We wish to identify which of 8 crystals of three elements comes within 0.0100 Å of a mean nearest-neighbour distance of 2.4472 Å. Each candidate is calculated separately in SIESTA with PBE. For every candidate the mean atomic mass is already known, as listed in the following table.

| candidate | structure | mean atomic mass (u) |
|---|---|---|
| Zn4CdS5 | R3m | 53.42 |
| ZrTiSe4 | P2_1/m | 75.83 |
| TiTaNb2 | P4mm | 103.66 |
| In3P2N | Immm | 70.07 |
| ZrRuSi | P-62m | 73.46 |
| Al5RuW2 | P4/mmm | 75.46 |
| GaInS3 | Cm | 56.14 |
| Ti2Nb3N5 | I4/mmm | 44.45 |

Within crystals of three elements, earlier results show that the mean nearest-neighbour distance is mostly larger when the mean atomic mass is higher. This observation guides the choice that follows.

A first calculation is made for ZrTiSe4. The result is 2.6457 Å.

Because this is too high, the next run is for Zn4CdS5, a crystal with a lower mean atomic mass (53.42 u). It yields 2.3647 Å.

If we draw a straight line through the last two results, we expect the target near a mean atomic mass of 60.00 u. The closest remaining crystal is GaInS3 (56.14 u), which yields 2.4474 Å.

This crystal meets the target within the tolerance, which concludes the search.